Using PBEsol in GPAW, we search for the biaxial strain in its plane at which the work function of VSnSe4 (single layer) equals 5.48 eV within 0.01 eV. The available settings are limited to -1.6, -0.8, 0, +0.8 and +1.6 %.

At 0 %, the first run gives 5.43 eV.

This falls short of the target. To learn the direction, we run at -1.6 % and get 5.30 eV.

A straight line through the last two runs reaches the target at about +0.62 %. The nearest available setting, +0.8 %, gives 5.48 eV.

The target, 5.48 eV, is met within tolerance. Search complete.